# Strain along [001] under uniaxial stress required for a target band gap in BaTiO3 (Amm2)

Search over strain along [001] under uniaxial stress for BaTiO3 (Amm2). Goal: band gap 1.86 eV ± 0.01 eV. Each run uses LDA in SIESTA. The available settings are limited to -1.5, -0.75, 0, +0.75 and +1.5 %.

The search begins at -0.75 %, with a result of 1.89 eV.

The value is too high, and one run does not show the direction. A second run at 0 % gives 1.94 eV.

A straight line through the last two runs reaches the target at about -1.20 %. The nearest available setting, -1.5 %, gives 1.85 eV.

The target is 1.86 eV, and this result is within tolerance. The search ends after three runs.